Finding the biaxial strain in the (0001) plane that sets the in-plane stress of CdSnF6 (R-3)

At which biaxial strain in the (0001) plane does the in-plane stress of CdSnF6 (R-3) reach −0.781 GPa, within 0.070 GPa? Calculations with vdW-DF2 in SIESTA 5.4.2 answer this. Only the values -1.5, -0.75, +0.75 and +1.5 % can be sampled in the calculations.

The starting point is +1.5 %. It gives 0.626 GPa.
The value is too high at this point. We moved to −0.75 %, since more stretching needs more tensile stress. The new value is −0.422 GPa.
A straight line through the last two runs reaches the target at about −1.52 %. The nearest available setting is −1.5 %, which gives −0.749 GPa.
The value is within the tolerance. No further runs are needed. The search took three runs.

Below is the full list of runs, in the order in which they were made.

```
strain (%)  in-plane stress (GPa)
1.5                         0.626
−0.75                      −0.422
−1.5                       −0.749
```